This search looks for the strain along [111] under uniaxial stress that gives BeTe (zinc blende) a transverse strain of 0.182 %, to within 0.020 %. Each run is a GFN1-xTB calculation in tblite 0.8.0. Runs can be made at -1, -0.5, +0.5 and +1 % only.

At −0.5 %, the first result is 0.087 %. So far the value was too low. The search moved to −1 % because a crystal that is stretched in one direction usually shrinks across it. This run gave 0.174 %. This is within the tolerance, and the search ended.